The search covered 10 crystals of four elements, and the aim was a volume per atom of 32.12 Å³, within 0.60 Å³. The volume per atom was obtained for each candidate in turn with PET-MAD-S 1.6+D3(BJ) in UPET 0.3.1.

Before the search, the mean atomic mass of every candidate was available. These values are listed in the table that follows.

```
candidate	structure	mean atomic mass (u)
ZrHf2TiO8	C222	52
Al2GaInSe6	Cm	71
ZrHf2Se2S4	P3m1	82
Al2GaP2N	P3m1	33
Si2GePb3C6	P31m	69
Li2YBiS4	C2/m	55
In4TeSe2S	Cm	97
BiSb3Te5Se	R3m	129
Mg2Cd2SeS3	Pmm2	56
Sr4MgZnN4	Cmmm	50
```

Previous results had indicated that, among crystals of four elements, a higher mean atomic mass usually meant a larger volume per atom, and candidates were chosen with this in view.

For ZrHf2Se2S4, the first candidate, the volume per atom was 23.31 Å³. The value lay below the target. The next candidate therefore had a higher mean atomic mass: BiSb3Te5Se, with 129 u, which gave 32.24 Å³. This crystal was therefore the one sought, and the search ended after two runs.